The biaxial strain in the (0001) plane at which Al (hcp) reaches a target volume per atom

The question here is which biaxial strain in the (0001) plane sets the volume per atom of Al (hcp) to 17.283 Å³, within 0.020 Å³, and we answer it with EAM calculations in LAMMPS. The available settings are -1, -0.5, 0, +0.5 and +1 %, and no others.

A first calculation at 0 % gives 17.056 Å³.

The value so far is too low. Since stretching a crystal usually gives it more volume, the next run moves to +1 %, which gives 17.269 Å³. The value falls within the tolerance, and the search concludes here.